**Finding the pressure that gives La2AlFeO6 (Fm-3m) a target mean nearest-neighbour distance**

You vary the pressure for La2AlFeO6 (Fm-3m) until its mean nearest-neighbour distance comes to 2.035 Å within 0.002 Å. The calculations run in the unnamed plane-wave code with r2SCAN. For this task, you pick your runs from 0, 2.5, 5 and 7.5 GPa and from nothing else.

A first calculation at 7.5 GPa gives 2.032 Å. So far the result is too low. We know that pressure usually brings the atoms closer together. This tells us which side to search, and the next run uses 2.5 GPa, which gives 2.048 Å. The target lies between the results at 2.5 GPa and 7.5 GPa, so the next run uses 5 GPa, between the two. It gives 2.040 Å. The target of 2.035 Å lies between the results for 5 GPa and 7.5 GPa, which are neighbours among the available settings. Neither result falls within the tolerance, so the search ends without a match. The closest is 7.5 GPa with 2.032 Å, and linear interpolation puts the target at about 6.6 GPa.